## Which pressure brings Rb4PdPtF12 (R-3m) to the desired lattice parameter c

At which pressure does the lattice parameter c of Rb4PdPtF12 (R-3m) reach 29.2291 Å, within 0.1000 Å? To answer this I ran calculations with PBE in GPAW 26.7.0. Only the settings 0, 1.5, 3 and 6 GPa can be run, and no values in between.

A first run at 0 GPa gave a value of 30.5484 Å. It is known that pressure usually shortens the lattice parameters. As the value was too high, the next run used 1.5 GPa, and the result was 29.7409 Å.

Drawing a straight line through the last two results, one arrives at about 2.5 GPa. The closest setting available is 3 GPa, and it gave 29.1766 Å. As this is within the tolerance, no further runs were needed. The search took three runs in total.